Which share of O replaced by S brings the mean nearest-neighbour distance of Ba2ZrHfO6 (P4/mmm) to 2.4349 Å, within 0.0200 Å, was established by successive SevenNet-0 calculations with SevenNet. Calculations are available only at 0, 16.7, 50, 91.7 and 100 %, so the search is confined to these settings.

The first calculation, at 16.7 %, gives 2.2987 Å.

The value is too low, but the direction of the required change is not yet known. A calculation at 91.7 % gives 2.5858 Å.

According to a linear estimate from the last two runs, the target lies near 52.3 %. At 50 %, the nearest setting available, the calculation yields 2.4449 Å.

That result falls within the tolerance, which brought the search to an end.

The complete series of runs, in the order in which it was carried out, is given in the following table.

```
share replaced (%),mean nearest-neighbour distance (Å)
16.7,2.2987
91.7,2.5858
50,2.4449
```